**The density of states near the Fermi level of crystals of space group P4/mmm that contain nickel: locating a match**

We search among 10 crystals of space group P4/mmm that contain nickel for one with a density of states near the Fermi level of 0.432 states/eV per atom within 0.030 states/eV per atom, computing one candidate after the other with r2SCAN in VASP 6.6.1. The calculations start from structures already relaxed with PBE.

The candidates and their known mean atomic masses:

```
candidate   mean atomic mass (u)
Fe2NiIr                     90.7
Ni6PbSb                     85.1
LaYNi2Se6                   81.9
Al2CoNi                     42.9
LaYNi2S6                    53.8
Ti2Co5NiW2                  81.7
AlGaNi2                     53.5
Ni3Pd                       70.6
LaYNi2O6                    44.1
NiPt                       126.9
```

For crystals of space group P4/mmm that contain nickel, earlier results link a higher mean atomic mass mostly to a higher density of states near the Fermi level. We pick candidates with this in mind.

1. The first candidate is LaYNi2O6, and its density of states near the Fermi level comes out as 0.231 states/eV per atom.
2. That is too low, so we take a crystal with a higher mean atomic mass: LaYNi2S6, with 53.8 u. It gives 0.494 states/eV per atom.
3. Fitting a straight line to the last two results places the target at a mean atomic mass of about 51.5 u. AlGaNi2, at 53.5 u, is the closest of those left, and its result is 0.413 states/eV per atom.

The result satisfies the target 0.432 states/eV per atom, so the search ends here. It takes three runs.